### Search for the pressure that gives TaVN2 (P-6m2) a target mean nearest-neighbour distance

The search concerns TaVN2 (P-6m2): which pressure gives a mean nearest-neighbour distance of 2.1057 Å, within 0.0010 Å? It is carried out with r2SCAN in GPAW 26.7.0. No settings other than 0, 3, 6 and 12 GPa are available for runs.

First, 0 GPa is tried, giving 2.1296 Å.

The value so far is too high. Since pressure usually brings the atoms closer together, 6 GPa was run next. It gave 2.1169 Å.

The last two runs, joined by a straight line, point to about 11.3 GPa. At 12 GPa, the nearest available, 2.1051 Å is obtained.

This is close enough to the target. The search was completed in three runs.

The runs are collected in the following table, in the order in which they were carried out.

```
pressure (GPa),mean nearest-neighbour distance (Å)
0,2.1296
6,2.1169
12,2.1051
```